The volume per atom of WMoO4 (Cmmm) should come to 11.126 Å³, within 0.010 Å³. The strain along [010] under uniaxial stress that achieves this is sought with PBE in VASP. Runs are possible only at -1.5, -0.75, 0, +0.75 and +1.5 %.

Run one: +0.75 %, giving 11.297 Å³. Because stretching a crystal usually gives it more volume, a value that is too high calls for a move toward −0.75 %. There the result is 11.182 Å³. By a linear estimate, the target lies near −1.48 %. The next run uses the nearest setting, −1.5 %, and returns 11.130 Å³. Close enough to 11.126 Å³. The search stops after three runs.